Among 11 crystals that contain nitrogen, I searched for the one whose bulk modulus is 265 GPa, with a tolerance of 9 GPa. I calculated the bulk modulus for each candidate in turn using PET-OMat-S in UPET 0.3.1.

For each candidate, the volume per atom is known from earlier calculations, as shown in the following table.

```
candidate   structure  volume per atom (Å³)
Zr2TaN3         P-3m1                11.634
Al3In3P2N4         Cm                15.936
GaIn3Sb3N          Pm                28.689
TaMoN             R3m                12.803
Mg4Si3GeN8         P1                11.148
TaMo3N4          R-3m                10.373
HfNiN2       I4_1/amd                10.559
GdYN2           P-6m2                17.707
HfTiNbN3         Imm2                10.854
Hf5SnN6          C2/m                12.379
KScI2N2        P4/mbm                31.471
```

For crystals that contain nitrogen, earlier results suggest that the bulk modulus is mostly lower when the volume per atom is larger. I used this rule to pick candidates. The first candidate I calculated was KScI2N2, and its bulk modulus came out as 26 GPa. Since the result was below the target, I moved to a smaller volume per atom and tried TaMoN (12.803 Å³), which gave 254 GPa. From a linear estimate based on the last two results, the target should lie near a volume per atom of 11.902 Å³. The closest remaining candidate was Zr2TaN3, at 11.634 Å³, which gave 266 GPa. So the answer is Zr2TaN3, with 266 GPa. This took three runs.